For TaNbS4 (P-6m2), the question is which biaxial strain in the (0001) plane gives a mean nearest-neighbour distance of 2.516 Å within 0.001 Å. It is answered with rVV10 calculations, run in the unnamed code. Calculations can be run only at the settings 0, +0.8, +1.6 and +2.4 %, so the answer has to be taken from among these values.

At +0.8 %, the first run yields 2.509 Å.

Here the value is too low, and stretching a crystal usually moves its atoms apart. This points to +2.4 % as the next setting, which yields 2.523 Å.

Following a straight line through the last two runs, the target lies near +1.60 %. The next run uses +1.6 %, the nearest setting, and gives 2.516 Å.

Since this falls within the tolerance, the search is complete after three runs.